We want the pressure at which WSiC2 (P3m1) has a lattice parameter c of 22.040 Å, with a tolerance of 0.010 Å. Each run is a PET-OMat-S calculation in UPET 0.3.1. For this question, the set of allowed settings is fixed: 0, 4, 8 and 16 GPa.

The first setting tried is 16 GPa, which gives 21.825 Å.

At this point the result is too low. It is known that pressure usually shortens the lattice parameters. Applying this, the next setting is 8 GPa, and the run gives 21.961 Å.

A linear estimate from the last two runs puts the target near 3.4 GPa. We use the closest available setting, 4 GPa. It gives 22.038 Å.

The result meets the target of 22.040 Å within the tolerance. The search stops here.

All runs from this section are collected in the following table, in the order they were carried out.

```
pressure (GPa)   c (Å)
16              21.825
8               21.961
4               22.038
```